The aim was to find which of 8 crystals of three elements had a band gap of 0.92 eV, within 0.06 eV. The band gap was calculated for one candidate at a time with r2SCAN in GPAW 26.7.0. These calculations used structures relaxed previously with PBEsol.

Each candidate's mean atomic mass, known beforehand, is given in the table below.

| candidate | structure | mean atomic mass (u) |
|---|---|---|
| GaInO3 | R3m | 46.5 |
| Ga2SbN | P-4m2 | 68.8 |
| ZnSiP2 | I-42d | 38.9 |
| GeSnTe2 | Pm | 111.6 |
| Si2GeN4 | I-42d | 26.4 |
| GaIn3N4 | P3m1 | 58.8 |
| TaSiGe | P4mm | 93.9 |
| InAuTe2 | P3m1 | 141.7 |

Earlier results for crystals of three elements showed that those with a higher mean atomic mass mostly had a smaller band gap. This guided the choice of candidates.

The first candidate was Ga2SbN, with a band gap of 0.00 eV. The value was below the target. A lower mean atomic mass was needed, and ZnSiP2, at 38.9 u, gave 1.54 eV. A straight line through the last two results put the target at a mean atomic mass of about 50.9 u. Of the candidates left, GaInO3 came nearest, at 46.5 u, and gave 0.90 eV. This crystal met the target within the tolerance, so the search ended here.